We sought to identify which of 10 crystals of three elements has a density of 4.549 g/cm³, to within 0.300 g/cm³, by calculating the density of one candidate at a time with SevenNet-l3i5 in SevenNet. Below, the candidates are listed together with their previously known mean atomic mass.

```
candidate         mean atomic mass (u)
Ti3Al2Cu (P2/m)                  43.52
ZrW3Si5 (Cm)                     87.02
GeSnO4 (P-4m2)                   42.56
Mg3HgF8 (C2/m)                   35.46
Al4NiCu (P4/mmm)                 38.36
Pd3IrSi4 (P4mm)                  77.98
Zr2NbO6 (Immm)                   41.26
Ta2CuPt (P4/mmm)                155.13
ZrTi3Si8 (Cm)                    38.29
Hf3Mo3Sn2 (R32)                 132.59
```

In previous work on crystals of three elements, crystals with a higher mean atomic mass were found for the most part to have a higher density. This observation informed the order in which candidates were examined. We began with Al4NiCu, for which the density was calculated to be 4.016 g/cm³. The result lies below the target. The next candidate, Ti3Al2Cu, has a higher mean atomic mass (43.52 u) and gave 4.663 g/cm³. This crystal thus satisfies the target of 4.549 g/cm³ and concludes the search.